Task: find the biaxial strain in the (001) plane at which the volume per atom of CuBSe2 (I-42d) reached 16.42 Å³, within 0.04 Å³. Calculations were run with vdW-DF-cx in Quantum ESPRESSO 7.5. We could run the calculations at -4.5, -3, -1.5 and 0 %, and at no other settings.

A first calculation at 0 % gave 16.67 Å³. Since the value was too high and stretching a crystal usually gives it more volume, the setting was moved to -1.5 %. That run gave 16.45 Å³. This result was close enough to the target of 16.42 Å³, within the tolerance, and the search was finished.